**Adjustment of share of Ge replaced by Sn toward a set band gap for Si3Ge3N8 (Cc)**

This search sought the share of Ge replaced by Sn giving Si3Ge3N8 (Cc) a band gap of 2.0 eV, within 0.1 eV. All runs used PBEsol with the unnamed plane-wave code. Runs were possible only at 0, 33.3, 66.7, 83.3 and 100 %.

Run 1 was made at 33.3 % and gave 2.7 eV.

One run above the target left the direction open, so the next was made at 83.3 %. It gave 1.7 eV.

A straight line through the two latest runs gave about 68 % for the target, so the next run was at 66.7 %, the closest available. It gave 2.0 eV.

As this lay within the tolerance, the search stopped here, having used three runs.